At which share of As replaced by P does the volume per atom of In2SbAs (P3m1) reach 31.38 Å³, within 0.08 Å³? We answered this with calculations using PET-OMAD-S in UPET. The available runs are restricted to 0, 25, 50, 75 and 100 %, and intermediate settings were not computed.

The search began at 75 %, where the value is 30.16 Å³. As the result is too low and the direction is not yet known, a second run at 25 % followed, giving 30.96 Å³.

The change was in the right direction but too small, and the next run, at 0 %, goes further. It gives 31.38 Å³. With this the target of 31.38 Å³ is met within the tolerance, and the search is complete.